## Finding the pressure that gives ZnPb3S4 (R-3m) the wanted lattice parameter a

The goal is a lattice parameter a of 4.004 Å for ZnPb3S4 (R-3m), with a tolerance of 0.006 Å, and the setting we vary is the pressure. Each run is a PBEsol calculation in VASP 6.6.1. The set of possible runs is limited to 0, 2, 4 and 6 GPa.

The first run, at 4 GPa, gives 3.922 Å. The value so far is too low. We know that pressure usually shortens the lattice parameters, so the next setting should lie on the side that corrects this. That points to 0 GPa, which gives 4.001 Å. That is within the tolerance, so the search ends here, after two runs.